We search for the strain along [1-100] under uniaxial stress that brings the band gap of KLaTe2 (R-3m) to 1.49 eV ± 0.01 eV, using PBEsol+D3 in GPAW. The geometries come from a prior relaxation with PBEsol. Runs are restricted to -3, -2, -1 and 0 %, with no intermediate settings possible.

At -3 %, the first calculation yields 1.35 eV.
At the end of the range, the first run fell short of the target. That leaves the settings on one side only. With -2 %, the result is 1.40 eV.
A linear estimate from the last two points gives about -0.2 %. The closest setting available, 0 %, gives 1.51 eV.
The results at -2 % and 0 % bracket the target. A run at -1 %, in between, yields 1.46 eV.
Neither -1 % nor 0 % gives a result within the tolerance, although the target of 1.49 eV lies between them and no setting exists in between. The best is 0 %, with 1.51 eV. A straight line through both results meets the target at roughly -0.4 %.